At which biaxial strain in its plane does the band gap of Mo2SeS3 (single layer) reach 1.56 eV, within 0.05 eV? We answer this with GFN1-xTB calculations in tblite 0.8.0. The setting must come from the list -2.4, -1.2, 0, +1.2 and +2.4 %, as these are the only values at which a run is possible.

At 0 %, the starting point, the calculation yields 1.26 eV. We are below the target but cannot yet tell which way to move, so we calculate at −2.4 % as well. This gives 1.70 eV. From a linear estimate through the last two points, the target lies at about −1.6 %. At −1.2 %, the closest available setting, the calculation gives 1.47 eV. The settings −2.4 % and −1.2 % are neighbours, and the target 1.56 eV lies between their results, yet neither result falls within the tolerance. The closer of the two is −1.2 %, with 1.47 eV. A straight line between the two results reaches the target at about −1.7 %.